Which of 8 crystals that contain iodine has a minimum direct gap of 0.50 eV, within 0.07 eV? To answer this, I calculated the minimum direct gap of one candidate after another with LDA in ABINIT. Before these calculations, I relaxed all structures with PBE. For all candidates, the mean atomic mass is known beforehand. The values are listed below.

| candidate | structure | mean atomic mass (u) |
|---|---|---|
| Cs2PtI6 | Fm-3m | 135.81 |
| CsLiI2 | P-3m1 | 98.41 |
| CsNaI2 | P-3m1 | 102.42 |
| CsInI2 | P-3m1 | 125.38 |
| KLiHI | P4mm | 43.49 |
| CsKI2 | P-3m1 | 106.45 |
| Cs2TeI6 | Fm-3m | 128.31 |
| Cs2HfI6 | Fm-3m | 133.97 |

Earlier results for crystals that contain iodine show that those with a higher mean atomic mass mostly have a smaller minimum direct gap. I used this to guide the choice of the next candidate.

Starting with CsNaI2, I obtain 3.20 eV. The value is above the target. Moving to a higher mean atomic mass, I calculated Cs2PtI6, whose mean atomic mass is 135.81 u, and found 0.54 eV. That is within the tolerance of the target, and I stopped the search at this crystal.